Calculations with Stillinger-Weber in LAMMPS 22 Jul 2025 were used to find the strain along [11-20] under uniaxial stress that brings the volume per atom of CdSe (wurtzite) to 28.096 Å³ within 0.030 Å³. Calculations are available only at -1.5, 0, +1.5 and +3 %.

The search starts at 0 %, with a result of 27.681 Å³.

It is known that stretching a crystal usually gives it more volume. As the value so far is too low, the next run used +3 % and yielded 28.094 Å³.

+3 % yields 28.094 Å³ and thus satisfies the target of 28.096 Å³. The search comprised two runs.